### Matching a target elastic constant C12 within crystals of space group R3

Question: which of 13 crystals of space group R3 reaches an elastic constant C12 of 51.4 GPa, within 4.0 GPa? I compute candidates one by one using GFN1-xTB in tblite.

Known mean nearest-neighbour distances from earlier calculations, one per candidate:

```
candidate	mean nearest-neighbour distance (Å)
YAl2Ga5O12	1.9116
Al5InAsP5	2.4065
AlGa5As4P2	2.4353
Co3IrSi4	2.4003
B6PN5	1.6170
Co6PdPtSi8	2.4029
AlGa7As6P2	2.4230
Co6NiPtSi8	2.3706
ScGa5N6	1.9842
Co3RhSi4	2.4010
Si6Ge7Sn	2.4661
Ge7C5	1.8797
In8AsP7	2.5569
```

Within crystals of space group R3, earlier results link a larger mean nearest-neighbour distance to a lower elastic constant C12 in most cases. I let this steer the search.

First, AlGa5As4P2: 40.5 GPa. That is too low, so I turn to a crystal with a smaller mean nearest-neighbour distance: Co6NiPtSi8, at 2.3706 Å. It gives 126.4 GPa. Drawing a straight line through the last two points, I expect the target at a mean nearest-neighbour distance of roughly 2.4271 Å. I pick AlGa7As6P2 (2.4230 Å) and get 39.4 GPa. Too low. I pick Co3IrSi4, with a smaller mean nearest-neighbour distance of 2.4003 Å, and get 137.4 GPa. Too high. I pick Co6PdPtSi8, with a larger mean nearest-neighbour distance of 2.4029 Å, and get 131.8 GPa. Above the target, so the next candidate should have a larger mean nearest-neighbour distance. Al5InAsP5, at 2.4065 Å, gives 49.0 GPa. It matches the target of 51.4 GPa, and I stop after six runs.